### Which biaxial strain in the (0001) plane gives TiNbSi2C4 (P3m1) the density we want?

For TiNbSi2C4 (P3m1), the aim is a density of 4.408 g/cm³, within 0.007 g/cm³. The question is what biaxial strain in the (0001) plane gets there, and PET-OMAD-S calculations in UPET answer it. The calculations can only be run at a fixed set of settings: -2.4, -1.6, -0.8 and 0 %.

Starting at 0 %, the calculation gives 4.262 g/cm³. It is well established that stretching a crystal usually lowers its density. Given that the current value is too low, −0.8 % is the natural next choice, and it yields 4.310 g/cm³.

The last two points, joined by a straight line, suggest about −2.43 %. Taking the nearest setting, −2.4 %, the result is 4.405 g/cm³. This lands close enough to the target of 4.408 g/cm³, and the search stops there.